We search for the strain along [001] under uniaxial stress that brings the density of MgO2 (Pa-3) to 3.168 g/cm³, allowing 0.004 g/cm³, using MACE-MPA-0 in MACE 0.3.16. Calculations can be done at -3, -1.5, 0, +1.5 and +3 % only, which sets the resolution of the answer.

We start at 0 % and obtain 3.157 g/cm³.

The value so far is too low. Since stretching a crystal usually lowers its density, the next run moves to -3 %. It gives 3.198 g/cm³.

From the last two runs, a linear estimate gives -0.8 %. At -1.5 %, the closest available setting, the result is 3.177 g/cm³.

Between the neighbouring settings -1.5 % and 0 %, the result passes 3.168 g/cm³, but neither setting lands within the tolerance. The best available is -1.5 %, which gives 3.177 g/cm³. Interpolating linearly between the two results gives an estimate of about -0.8 %.